At which biaxial strain in the (0001) plane does the volume per atom of Zr2Rh3Mo (R-3m) reach 16.4 Å³, within 0.1 Å³? This question is answered by calculations with PET-OMat-S in UPET 0.3.1. Each run must use one of the following settings: -3, -1.5, 0, +1.5 and +3 %.

A first calculation is made at 0 %. The result is 17.0 Å³. It is known that stretching a crystal usually gives it more volume. With the present value too high, the search therefore continues with -1.5 %, and the result is 16.7 Å³. From the last two runs, a linear estimate gives about -3.0 %. The next run is made at -3 %, the setting closest to it, with the result 16.4 Å³. Since this is within the tolerance, the search is complete.